ScInO3 (R32): the biaxial strain in the (0001) plane needed for a target minimum direct gap

At which biaxial strain in the (0001) plane does the minimum direct gap of ScInO3 (R32) reach 4.209 eV, within 0.030 eV? HSE06 calculations in VASP answer this. Structures come from a prior relaxation with PBEsol. The accessible settings are limited to 0, +1, +2 and +3 %.

Starting at 0 %, the value is 4.794 eV. Starting from an end of the range gave a value that was too high. All remaining settings lie on one side, and +1 % is next. The result is 4.664 eV.

The direction was right, the step too small. At +2 %, further along, the value is 4.443 eV. Drawing a straight line through the last two points puts the target near +3.1 %. At +3 %, the nearest available setting, the value is 4.218 eV. The value falls within the tolerance, and no further runs are needed.

The complete list of runs, in the sequence they were carried out, is given here.

\begin{tabular}{lr}
\hline
strain (\%) & minimum direct gap (eV) \\
\hline
0 & 4.794 \\
1 & 4.664 \\
2 & 4.443 \\
3 & 4.218 \\
\hline
\end{tabular}